The aim here is to find the biaxial strain in the (111) plane at which Cr3Ge (Cu3Au type) has a volume per atom of 11.75 Å³, to within 0.01 Å³. The runs were done with PBEsol in VASP. Bear in mind that we can only look at -2.25, -1.5, -0.75 and 0 %, since those are the settings for which runs can be done here.

Starting from −2.25 %, the first result is 11.63 Å³. The value so far is too low. Since stretching a crystal usually gives it more volume, the next setting to try is −1.5 %, which gives 11.68 Å³. A straight line through the last two runs reaches the target at about −0.45 %. The nearest available setting is −0.75 %, which gives 11.75 Å³. That is close enough to the target of 11.75 Å³, and the search ends.